We have 16 films that contain nitrogen. We want one whose minimum direct gap is 2.53 eV, give or take 0.07 eV. The minimum direct gap comes from PBE calculations in VASP, one crystal after another.

The table lists the mean nearest-neighbour distance for each candidate. These values come from earlier calculations.

```json
[
  {"candidate": "Ga2PN(11-20)", "crystal structure": "–", "film": "8 Å, N at the surface", "mean nearest-neighbour distance (Å)": 2.0406},
  {"candidate": "Ba3BiN(10-10)", "crystal structure": "P6_3/mmc", "film": "13.5 Å", "mean nearest-neighbour distance (Å)": 2.9051},
  {"candidate": "Al2Ga2PN3(11-20)", "crystal structure": "P3m1", "film": "6.6 Å", "mean nearest-neighbour distance (Å)": 1.9203},
  {"candidate": "Ga2AsN(11-20)", "crystal structure": "R3m", "film": "5.5 Å", "mean nearest-neighbour distance (Å)": 2.0654},
  {"candidate": "Al2GaInN4(010)", "crystal structure": "Cm", "film": "6.5 Å", "mean nearest-neighbour distance (Å)": 1.8846},
  {"candidate": "GaIn2N3(100)", "crystal structure": "Cmc2_1", "film": "15.6 Å", "mean nearest-neighbour distance (Å)": 2.0321},
  {"candidate": "Al5As2N3(100)", "crystal structure": "I-4m2", "film": "3.5 Å", "mean nearest-neighbour distance (Å)": 1.9959},
  {"candidate": "B2PN(11-20)", "crystal structure": "P3m1", "film": "4.3 Å", "mean nearest-neighbour distance (Å)": 1.6012},
  {"candidate": "GaN(110)", "crystal structure": "zinc blende", "film": "11.3 Å", "mean nearest-neighbour distance (Å)": 1.9331},
  {"candidate": "HgSnPN(11-20)", "crystal structure": "P3m1", "film": "7.9 Å", "mean nearest-neighbour distance (Å)": 2.1854},
  {"candidate": "AlBN2(11-20)", "crystal structure": "R3m", "film": "8.6 Å", "mean nearest-neighbour distance (Å)": 1.5984},
  {"candidate": "ZrWN2O2(010)", "crystal structure": "Pc", "film": "5.1 Å", "mean nearest-neighbour distance (Å)": 1.9192},
  {"candidate": "AlGaPN(11-20)", "crystal structure": "P3m1", "film": "7.0 Å", "mean nearest-neighbour distance (Å)": 1.9949},
  {"candidate": "GaInN2(110)", "crystal structure": "I-42d", "film": "3.4 Å", "mean nearest-neighbour distance (Å)": 1.9082},
  {"candidate": "MgZrN2(11-20)", "crystal structure": "R-3m", "film": "9.7 Å", "mean nearest-neighbour distance (Å)": 2.1108},
  {"candidate": "Sc3In2N5(110)", "crystal structure": "I4/mmm", "film": "6.9 Å", "mean nearest-neighbour distance (Å)": 2.2293}
]
```

In films that contain nitrogen, mean nearest-neighbour distance and minimum direct gap mostly move in opposite directions: a larger mean nearest-neighbour distance goes with a smaller minimum direct gap. Earlier results show this, and we use it here.

The first candidate is ZrWN2O2(010). Its minimum direct gap comes out at 2.24 eV.

The result is below the target. Next: a crystal with a smaller mean nearest-neighbour distance, namely GaInN2(110) (1.9082 Å). Result: 1.71 eV.

The result for GaInN2(110) moved away from the target. This goes against the rule of thumb. So mean nearest-neighbour distance is not all that counts. The search goes on. Since the result is too low, we choose a crystal with a smaller mean nearest-neighbour distance. This is AlBN2(11-20), at 1.5984 Å. Its result is 2.54 eV.

This crystal meets the target of 2.53 eV. The search ends after three runs.